Adjusting the biaxial strain in the (0001) plane to set the volume per atom of SiO2 (P3_121)

We sought the biaxial strain in the (0001) plane at which SiO2 (P3_121) had a volume per atom of 13.136 Å³, within 0.040 Å³, and answered the question with BKS in LAMMPS. No settings other than -2, -1, 0, +1 and +2 % could be used for the runs.

The search began at 0 %, where the value came out at 12.704 Å³. So far the result had been too low. It is known that stretching a crystal usually gives it more volume. The search therefore moved to +2 %, and this gave 13.159 Å³. This lay within the tolerance of the target, and the search ended there after two runs. By interpolation between the runs, exactly 13.136 Å³ corresponded to about +1.90 %.